Task: find the biaxial strain in the (001) plane that gives Si2GeO6 (C2) a density of 2.997 g/cm³, within 0.009 g/cm³. The answer comes from PBEsol calculations done in GPAW 26.7.0. Runs can only be done at 0, +1.2, +2.4 and +3.6 %.

The search starts at 0 %. The result is 3.174 g/cm³.

The current result is too high, and stretching a crystal usually lowers its density. The search therefore continues with +1.2 %, which gives 3.113 g/cm³.

Drawing a straight line through the last two results puts the target near +3.5 %. The next run is at +3.6 %, the nearest setting available, and gives 2.997 g/cm³.

This is within the tolerance. The search is complete.